## Matching a target minimum direct gap within crystals that contain germanium

We ask which of 13 crystals that contain germanium has a minimum direct gap of 1.60 eV, within 0.09 eV, and calculate the minimum direct gap one candidate at a time with r2SCAN in GPAW.

The following table collects the mean nearest-neighbour distance of the candidates, taken from earlier calculations.

| candidate | mean nearest-neighbour distance (Å) |
|---|---|
| Sc2GeTe3Se (Imm2) | 2.80 |
| Sc2GeTe4 (I-4m2) | 2.90 |
| Ge2SnS3 (Cm) | 2.53 |
| Hf3Ge3N8 (C2) | 1.89 |
| Ge2PbTe2Se (P3m1) | 2.85 |
| SiGeN2O (Cc) | 1.70 |
| Ga2GeS (I-42d) | 2.42 |
| SiGe (C2/c) | 2.38 |
| KCdGeO3F (P-6m2) | 1.95 |
| HfGe2N4 (Pm) | 1.87 |
| Si5Ge5Sn2 (Cm) | 2.45 |
| SiGe2SnO8 (P-1) | 1.84 |
| RuGe (zinc blende) | 2.35 |

Among crystals that contain germanium, a larger mean nearest-neighbour distance mostly goes with a smaller minimum direct gap, according to earlier results. The search uses this to pick the next candidate.

Our first calculation, on Sc2GeTe3Se, returns 0.58 eV.

The result falls short of the target. We therefore pick Ga2GeS, whose mean nearest-neighbour distance is smaller at 2.42 Å, and obtain 1.18 eV.

The value falls short, so we move to RuGe, with a smaller mean nearest-neighbour distance of 2.35 Å. It returns 0.34 eV.

With RuGe, the value moves away from the target despite the rule of thumb. The mean nearest-neighbour distance is thus not the only factor, and we go on. Since the value lies below the target, we choose a smaller mean nearest-neighbour distance and calculate Hf3Ge3N8 (1.89 Å), which gives 2.16 eV.

A linear estimate from the last two results suggests a mean nearest-neighbour distance of about 2.03 Å. Among those left, KCdGeO3F is nearest, at 1.95 Å. Its result is 1.55 eV.

This crystal meets 1.60 eV, and the search concludes.